The following runs, performed with PBEsol in VASP, seek the biaxial strain in the (100) plane that brings the density of RuSb2 (Pnnm) to 9.159 g/cm³, with a tolerance of 0.020 g/cm³. Calculations are available only at the following settings: -1.5, -0.75, 0, +0.75 and +1.5 %.

The first run, at 0 %, gives 9.084 g/cm³. So far the result is too low. It is known that stretching a crystal usually lowers its density. The search therefore moves to -0.75 %, which yields 9.172 g/cm³. This value meets the target of 9.159 g/cm³ within the tolerance, which concludes the search. If the runs are interpolated, a value of precisely 9.159 g/cm³ corresponds to a setting of approximately -0.639 %.